**Selecting from crystals of space group Pm by effective hole mass**

The task is to find, among 13 crystals of space group Pm, one whose effective hole mass equals 1.081 mₑ within 0.050 mₑ. Calculations with LDA in CP2K 2026.2 are done one candidate at a time. Each structure had first been relaxed with a different method, PBEsol. Each candidate's band gap is available from earlier calculations. These values appear in the table that follows.

```
candidate     band gap (eV)
Si8GeSnC10             1.23
Al3InP4                1.47
Mg6Te3Se2S             1.69
Al3InAs4               1.05
Al3InN4                2.19
Al5InSb6               0.97
NaLaZn2Cd2P4           0.58
ScAlGa2N4              2.65
LaScInBiO6             1.86
Zn6Te3Se2S             0.83
In4TeSeS2              0.39
Si3Ge3N8               3.48
Mg7ZnCd2Te10           1.42
```

The choice is guided by a trend. For crystals of space group Pm, those with a larger band gap mostly show a larger effective hole mass.

First, Mg6Te3Se2S is calculated. Its effective hole mass is 0.632 mₑ.

The value is too low. A larger band gap is called for, so ScAlGa2N4 comes next (2.65 eV). The result is 1.361 mₑ.

A straight line through the two latest results suggests a band gap of about 2.28 eV. Since Al3InN4 lies nearest, at 2.19 eV, it is calculated next. The value is 0.705 mₑ.

The search ends here without a match. The results so far, together with the rule that guided the search, place the wanted crystal at a band gap between 2.19 eV and 2.65 eV. None of the untried candidates lies in that range. The closest result was that of ScAlGa2N4, at 1.361 mₑ.